**Target density of Ti2W2Te6SeS (Pm) and the biaxial strain in the (001) plane that yields it**

This section determines the biaxial strain in the (001) plane that gives Ti2W2Te6SeS (Pm) a density of 7.03 g/cm³, within 0.01 g/cm³, from optB88-vdW calculations in CP2K 2026.2. The available settings are limited to -0.75, 0, +0.75 and +1.5 %.

The first run, at +0.75 %, gives 6.95 g/cm³. We know that stretching a crystal usually lowers its density. As the present value is too low, the search continues with 0 % and obtains 7.03 g/cm³. The search therefore ends after two runs, since the result falls within the tolerance.